**Number of layers required for a given band gap of MoTe2 (P6_3/mmc)**

The question is which number of layers brings the band gap of MoTe2 (P6_3/mmc) to 0.95 eV, within 0.01 eV. It is answered by SCAN calculations carried out with VASP. The crystal structures had been relaxed with rev-vdW-DF2 before these calculations. Runs are available at 1, 2, 3 and 4 layers and at no intermediate or further settings.

The run at 4 layers is the first and gives 0.91 eV. The first run used a setting at one end of the available range, and the result was too low. Only settings on one side are therefore left, and 3 layers was run next. It gave 0.95 eV. Since this is close enough to 0.95 eV, the search is complete.